This search looks for the biaxial strain in the (010) plane that gives YSc6N7 (C2/m) an in-plane stress of -4.46 GPa, with a tolerance of 0.90 GPa. All runs use MACE-MPA-0+D3(BJ) in MACE. Runs are available only at -2, -1, +1 and +2 %.

At -2 %, the first result is -10.03 GPa. So far the value was too low. The next setting, -1 %, lies on the side indicated by the fact that more stretching needs more tensile stress. Its result was -4.79 GPa. This meets the target of -4.46 GPa within the tolerance, and the search stops after two runs.